We want to know at what share of In replaced by Al the lattice parameter b of In3P2N (Pm) comes to 3.837 Å, give or take 0.020 Å. To find out, we run PBEsol in SIESTA 5.4.2. Calculations are limited to this set: 0, 33.3, 66.7, 83.3 and 100 %.

Our starting point is 0 %, with a result of 3.973 Å.

The first run, at the outermost setting, gave a value that is too high. With that, the search can only move in one direction. Next comes 66.7 %, with a result of 3.730 Å.

Drawing a straight line through the last two results, the target lies near 37 %. The nearest available setting, 33.3 %, gives 3.827 Å.

The result lies within the tolerance, which completes the search.